Exercise: at which pressure does the mean nearest-neighbour distance of Ba2ZrTiSe6 (P-3m1) reach 2.7488 Å, within 0.0020 Å? Calculations with PBEsol in VASP answer this. Only the settings 0, 1.5, 3 and 4.5 GPa can be used for runs.

The first run, at 0 GPa, gives 2.7634 Å. With the value too high and given that pressure usually brings the atoms closer together, the search moves to 3 GPa. Result: 2.7336 Å.

A linear estimate gives about 1.5 GPa. The nearest setting that can be run is 1.5 GPa. It gives 2.7476 Å. Close enough to 2.7488 Å, within the tolerance. Done.